Crystals that contain ruthenium: looking for a suitable volume per atom

Here is the search for a volume per atom of 12.7 Å³, within 0.2 Å³, among 12 crystals that contain ruthenium. The volume per atom was calculated for one candidate at a time, with PBE in VASP. Here are the candidates with their mean atomic mass, which we already know:

```
candidate    structure  mean atomic mass (u)
IrRuGe2         Pmc2_1                 109.6
CoRh7Ru6          P3m1                  99.0
HfRu2Ge         P4/mmm                 113.3
TiTaAlRu          P4mm                  89.2
FeRuSb2O6           R3                  49.6
Ca2RuSnO6       P4/mmm                  39.6
BaSrRu2O6       P4/mmm                  52.3
Hf2V3Ru       P6_3/mmc                 101.8
MnZn3RuSn2        Pnma                  84.2
Co3Ru            P-6m2                  69.5
MnFe2Ni7Ru2       Pmmm                  65.0
NiPtRu2           P2/m                 114.0
```

For crystals that contain ruthenium, previous results suggest that where the mean atomic mass is higher, the volume per atom is mostly larger too. I let that guide the search. For FeRuSb2O6, the first candidate, the volume per atom came out as 13.0 Å³. Being above the target, this pointed towards a lower mean atomic mass, so I took Ca2RuSnO6 next, with a mean atomic mass of 39.6 u, and got 12.8 Å³. This crystal fits the target, so no further candidates needed checking.